## Search among crystals that contain molybdenum for a given shear modulus

Which of the 8 crystals that contain molybdenum reaches a shear modulus of 142.28 GPa, within 5.00 GPa? To answer this, MACE-MPA-0 calculations in MACE 0.3.16 are run for one candidate at a time. For each candidate, the volume per atom is already known from earlier calculations:

| candidate | structure | volume per atom (Å³) |
|---|---|---|
| Ti3MoGe4 | R3 | 15.98 |
| NbW2Mo3 | Amm2 | 16.18 |
| CrMoN2 | P6_3/mmc | 9.32 |
| CrW2MoC4 | Pmm2 | 9.90 |
| La2ZnMo3O10 | I-4m2 | 13.71 |
| Nb2Mo2Si5Ge3 | Amm2 | 14.66 |
| Nb2Mo4N3 | C2/m | 12.72 |
| TaMoN2 | Pmm2 | 10.48 |

Among crystals that contain molybdenum, a larger volume per atom has mostly gone with a lower shear modulus in earlier results. The choice of candidates follows this trend. A first calculation, for CrW2MoC4, yields a shear modulus of 185.57 GPa. Since the result is above the target, the next candidate has a larger volume per atom. The choice is Nb2Mo4N3 (12.72 Å³), which gives 69.89 GPa. The last two results, joined by a straight line, point to a volume per atom near 10.96 Å³. Next is TaMoN2, whose volume per atom of 10.48 Å³ is closest, and it gives 158.01 GPa. Based on the results so far and the selection rule, the crystal sought should have a volume per atom between 10.48 Å³ and 12.72 Å³. None of the candidates not yet tried lies there, so the search closes after three runs without a match. The closest computed value belonged to TaMoN2: 158.01 GPa.